**Biaxial strain in the (10-10) plane as a control on the maximum zone-centre phonon frequency without LO shift of CdS (wurtzite)**

To determine the biaxial strain in the (10-10) plane that gives CdS (wurtzite) a maximum zone-centre phonon frequency without LO shift of 300.25 cm⁻¹ (within 0.60 cm⁻¹), I performed calculations with PBEsol in VASP. The available data are limited to the settings -1, 0, +1 and +2 %.

I started the search at 0 %, where the value comes out as 296.26 cm⁻¹. The value is below the target, and a single run does not show which way to go. A second calculation at −1 % gives 299.93 cm⁻¹. With this result inside the tolerance, no further runs are needed. The search took two runs.